Our question is simple to state: what pressure brings the mean nearest-neighbour distance of Hf2TiMoSi4 (Pmmm) to 2.5963 Å, to within 0.0020 Å? Calculations with PBE in Quantum ESPRESSO will tell us. Runs are available at 0, 3, 6 and 9 GPa and at no other settings.

We start at 0 GPa and get 2.6073 Å. The value so far is too high. We know that pressure usually brings the atoms closer together, so the next setting to try is 3 GPa. It gives 2.5958 Å. This is within the tolerance of the target, so the search ends here after two runs. Exactly 2.5963 Å would come at roughly 2.87 GPa, as interpolation between the runs shows.